### A search over biaxial strain in the (010) plane for the wanted volume per atom of NbPb2BiO6 (Amm2)

Which biaxial strain in the (010) plane brings the volume per atom of NbPb2BiO6 (Amm2) to 16.630 Å³? We accept anything within 0.030 Å³. To find out, we run r2SCAN in VASP. Nothing between the listed points is computed. The available settings are -3, -2, -1 and 0 %.

We start at 0 %. The result is 16.989 Å³. The value came out too high. What we know is that stretching a crystal usually gives it more volume. So −1 % is the sensible next step. It gives 16.804 Å³. Draw a straight line through the last two runs. It hits the target at about −1.9 %. The nearest setting we can use is −2 %, and it gives 16.622 Å³. This meets the target 16.630 Å³ within the tolerance. No more runs are needed.